Calculations with r2SCAN in GPAW were run one candidate at a time to find which of 10 crystals of space group P-6m2 had a minimum direct gap of 2.9 eV, within 0.1 eV. Earlier calculations had given the mean nearest-neighbour distance for every candidate. The values were as follows.

```json
[
  {"candidate": "MgZnSe2", "mean nearest-neighbour distance (Å)": 2.5084},
  {"candidate": "Sc2BeP2Se", "mean nearest-neighbour distance (Å)": 2.3331},
  {"candidate": "Mg2PCl", "mean nearest-neighbour distance (Å)": 2.5885},
  {"candidate": "Lu2BeP2S", "mean nearest-neighbour distance (Å)": 2.3601},
  {"candidate": "Sc2BeP2S", "mean nearest-neighbour distance (Å)": 2.3124},
  {"candidate": "Ba2Na2CS", "mean nearest-neighbour distance (Å)": 2.8249},
  {"candidate": "Al2CuAgO4", "mean nearest-neighbour distance (Å)": 1.9235},
  {"candidate": "KCdCClO3", "mean nearest-neighbour distance (Å)": 1.8821},
  {"candidate": "NaZnCO3F", "mean nearest-neighbour distance (Å)": 1.6209},
  {"candidate": "Sc2BeP2Te", "mean nearest-neighbour distance (Å)": 2.3700}
]
```

Among crystals of space group P-6m2, earlier results indicated that the minimum direct gap was mostly smaller where the mean nearest-neighbour distance was larger. The search was guided by this. We started with Sc2BeP2Se, which gave 1.7 eV. The value fell short of the target, so the search turned to a crystal with a smaller mean nearest-neighbour distance, KCdCClO3 at 1.8821 Å. The result was 2.2 eV. With the result too low, we chose NaZnCO3F, whose mean nearest-neighbour distance of 1.6209 Å was smaller. Its calculation gave 2.9 eV. That result matched 2.9 eV within the tolerance, so the search stopped after three runs.